### Search among crystals of space group R-3m that contain germanium for a given mean nearest-neighbour distance

Out of 11 crystals of space group R-3m that contain germanium, I want one whose mean nearest-neighbour distance comes to 2.77 Å within 0.04 Å. The calculations use PBE in VASP 6.6.1, and I do them for one candidate at a time. Known values of the mean atomic mass for all candidates:

```
candidate    mean atomic mass (u)
GeSb2Te4                      118
ZrGeN2                         48
Ge3Sn3N8                       49
Si3Ge                          39
Zr3HfNi7Ge6                    76
Ge5SnN8                        42
Pd6GeBi                       115
GeSnSe2                        87
GeSnTe2                       112
GeSnO2                         56
SiGe                           50
```

Earlier results for crystals of space group R-3m that contain germanium show that those with a higher mean atomic mass mostly have a larger mean nearest-neighbour distance. I used this to guide the choice.

Starting with Ge5SnN8, I obtain a mean nearest-neighbour distance of 1.97 Å. Below the target, so next comes GeSnTe2, whose mean atomic mass is higher at 112 u. It gives 3.07 Å. A straight line through the last two points gives a target mean atomic mass of roughly 93 u. Among those left, GeSnSe2 is closest at 87 u, and its result is 2.90 Å. A straight line through the last two results puts the target at a mean atomic mass of about 68 u. Of the remaining candidates, Zr3HfNi7Ge6 comes nearest (76 u), and it gives 2.55 Å. After four runs, I have no candidate to propose. The results and the rule I followed point to a mean atomic mass between 76 u and 87 u for the wanted crystal, yet every untried candidate lies outside that range. Of the crystals computed, GeSnSe2 came closest, with 2.90 Å.